In this example we have 12 indium-doped crystals and want to find one whose substitution energy is 4.8 eV, within 0.2 eV. The substitution energy is calculated for one candidate at a time, using PBE in Quantum ESPRESSO. The change in volume per atom of each candidate is already known from earlier calculations, and the table below lists it.

| candidate | crystal structure | defect | change in volume (%) |
|---|---|---|---|
| Si3GeO8 | Cmmm | In-doped, cell of 24 atoms | 8.0 |
| Si13Ge3 | Cm | In-doped, cell of 32 atoms | 1.9 |
| Hf2SiGeO8 | I-4 | In-doped, cell of 24 atoms | 1.8 |
| Cd2SeS | P3m1 | In-doped, −2.4% biaxial strain in the (0001) plane, cell of 36 atoms | 0.9 |
| HfGeO4 | Cmmm | In-doped, cell of 24 atoms | 4.2 |
| WSi2 | I4/mmm | In-doped, cell of 27 atoms | 2.5 |
| KLaTi2O6 | Amm2 | In-doped, cell of 30 atoms | 3.7 |
| ZnCd2S3 | P3m1 | In-doped, cell of 24 atoms | 1.7 |
| MgZnO2 | Ama2 | In-doped, cell of 32 atoms | 2.7 |
| Li4ZnH3N3 | Imm2 | In-doped, cell of 44 atoms | 6.1 |
| SiGeSn2 | R3m | In-doped, cell of 28 atoms | -0.7 |
| TaSiC2 | P3m1 | In-doped, +1.5% biaxial strain in the (0001) plane, cell of 32 atoms | 0.6 |

We can let earlier results guide the search. Among indium-doped crystals, those with a larger change in volume per atom have mostly also shown a higher substitution energy.

Our first choice is In-doped Cd2SeS. Its substitution energy turns out to be 0.7 eV. The result is too low. Following our rule, we turn to In-doped HfGeO4, which has a larger change in volume per atom of 4.2 %, and obtain 1.4 eV. That falls short of the target, so we move to a larger change in volume per atom and calculate In-doped Si3GeO8 (8.0 %). The result is 6.2 eV. A linear estimate from the last two results gives a change in volume per atom of about 6.9 %. The closest remaining candidate is In-doped Li4ZnH3N3, at 6.1 %. The result is 1.8 eV. This is where the search finishes, and it finishes without finding the crystal we wanted. From what we have learned so far, and following the rule behind the search, its change in volume per atom ought to fall between 6.1 % and 8.0 %. None of the remaining candidates has a change in volume per atom in that interval, so no further runs are needed. For reference, the best result came from In-doped Si3GeO8, at 6.2 eV.